### Screening crystals of space group Cm that contain phosphorus for a target band gap

Among 8 crystals of space group Cm that contain phosphorus, we look for one with a band gap within 0.050 eV of 0.457 eV. Calculations with revPBE in GPAW 26.7.0 are run for one candidate at a time. These calculations use structures that had already been relaxed with r2SCAN.

Each candidate's mean atomic mass is already available, as the table shows.

| candidate | mean atomic mass (u) |
|---|---|
| In5SbAs3P | 95.16 |
| Al8In2Sb5P5 | 60.46 |
| Al8In2Sb2As3P5 | 53.43 |
| Al8In2As5P5 | 48.75 |
| Nb2AsP | 72.93 |
| Ga5SbAs3P | 72.61 |
| Al4AsP3 | 34.47 |
| Al5SbAs3P | 51.24 |

Among crystals of space group Cm that contain phosphorus, a higher mean atomic mass mostly goes with a smaller band gap, according to earlier results. We use this to choose the next candidate. First, Al8In2Sb2As3P5 is calculated. The result is 0.541 eV. To bring the value down, we pick a crystal whose mean atomic mass is higher: Ga5SbAs3P, at 72.61 u. The result is 0.467 eV. Since this result lies within the tolerance, this crystal is the one sought.